Target for Pd (fcc): density of states near the Fermi level of 2.265 states/eV per atom, tolerance 0.008 states/eV per atom. The setting varied is thickness of a film with (111) faces. Calculations use revPBE in PySCF 2.15.1. Geometry came from a prior PBE relaxation. Runs are possible only at 4.6, 9.1, 13.7 and 18.2 Å.

Run 1: 4.6 Å, result 2.418 states/eV per atom. Run one sat at the edge of the available settings and came out too high. With one side left to search, 13.7 Å is next. Result: 2.315 states/eV per atom. Moving further in the same direction, to 18.2 Å: 2.264 states/eV per atom. This result is close enough to 2.265 states/eV per atom, and the search ends.